**Finding the biaxial strain in the (0001) plane that gives Zr2NbO6 (P-3m1) a chosen volume per atom**

Using PBEsol in Quantum ESPRESSO 7.5, we look for the biaxial strain in the (0001) plane that brings the volume per atom of Zr2NbO6 (P-3m1) to 10.85 Å³, within 0.01 Å³. Calculations are available at 0, +1.2, +2.4 and +3.6 % and at no other settings.

The search begins with a run at +1.2 %, which gives 10.67 Å³.
We know that stretching a crystal usually gives it more volume. With the current value too low, this points to +3.6 % as the next setting, which gives 10.85 Å³.
This meets the tolerance, and the search finishes.